Which of the crystals of space group Pm-3m that contain chlorine has the wanted formation energy?

We look for a crystal with a formation energy of -2.0736 eV/atom, within 0.0600 eV/atom. There are 12 crystals of space group Pm-3m that contain chlorine to choose from. Each candidate is calculated on its own, with PBE in Quantum ESPRESSO.

Here is the mean nearest-neighbour distance for each candidate, taken from earlier calculations.

```
candidate	mean nearest-neighbour distance (Å)
Li4Br3Cl	2.715
Na4HCl3	2.797
Na4Br3Cl	2.983
CsK3Cl4	3.298
Li4HCl3	2.500
Cs3KCl4	3.468
NaLi3Cl4	2.663
Li4H3Cl	2.260
Ca3PCl3	2.854
K4Br3Cl	3.315
Ba3CaCl8	3.052
Ag4Br3Cl	2.895
```

Earlier results for crystals of space group Pm-3m that contain chlorine show a pattern. Those with a larger mean nearest-neighbour distance mostly have a lower formation energy. This guides our choice.

The first candidate is Li4H3Cl. The calculation gives -0.6553 eV/atom. This is too high. So we pick a crystal with a larger mean nearest-neighbour distance: Ba3CaCl8, with 3.052 Å. It gives -2.5480 eV/atom. The linear estimate for the mean nearest-neighbour distance is about 2.853 Å. No crystal left matches it exactly. Ca3PCl3 comes closest with 2.854 Å and gives -2.0570 eV/atom. The search ends here, after three runs. This is the crystal we looked for.